Runs with PBEsol in GPAW 26.7.0 were carried out on Mo2SeS3 (single layer) to find the strain along a shortest lattice vector under uniaxial stress that gives an effective electron mass of 0.47 mₑ, within 0.01 mₑ. The choice of setting is confined to -0.8, 0, +0.8 and +1.6 %, as runs cannot be performed anywhere else.

A first run was made at 0 %, giving 0.51 mₑ. As the value is too high and the direction could not yet be judged, a second run was carried out at -0.8 %. A value of 0.57 mₑ was obtained.

According to a straight line through the last two points, the target lies at about +0.53 %. A run at the nearest setting, +0.8 %, yielded 0.49 mₑ. The next run was made further along, at +1.6 %, because the last step had not gone far enough. It gave 0.47 mₑ. As the target is reached within the tolerance, the search is stopped. Four runs were made in all.